Which of 13 crystals of space group Cm that contain phosphorus has a formation energy of -0.32 eV/atom, within 0.02 eV/atom? We calculate the formation energy with PET-MAD-S 1.6 in UPET 0.3.1, one candidate at a time.

For each candidate we already have the volume per atom from previous calculations:

| candidate | volume per atom (Å³) |
|---|---|
| Al4AsP3 | 21.092 |
| Ga6SbAs3P2 | 22.848 |
| Al2AsP | 21.689 |
| Al2SbAs2P | 24.337 |
| Al5Ga3As4P4 | 22.086 |
| AlGa5As3P3 | 21.530 |
| Ga5AsP4 | 20.714 |
| AlB3PN3 | 9.851 |
| GaIn4Sb3P2 | 29.712 |
| Al5In2SbAsP5 | 23.375 |
| In4SbP2N | 24.552 |
| Nb2AsP | 16.756 |
| In7AsP6 | 26.078 |

Among crystals of space group Cm that contain phosphorus, earlier results suggest that the formation energy is mostly higher when the volume per atom is larger. The search makes use of this trend.

A first calculation for Al2AsP gives -0.67 eV/atom. The value falls short of the target, so we go to a larger volume per atom. For GaIn4Sb3P2 (volume per atom 29.712 Å³), the result is -0.24 eV/atom. Drawing a straight line through the previous two points, the target should be near a volume per atom of 28.219 Å³. The nearest remaining candidate is In7AsP6, at 26.078 Å³, which gives -0.37 eV/atom. After three runs, the search ends without a match. From the results so far and the rule that guided the search, the crystal we are looking for should have a volume per atom between 26.078 Å³ and 29.712 Å³. However, none of the untried candidates falls in that range. The closest result was that of In7AsP6, at -0.37 eV/atom.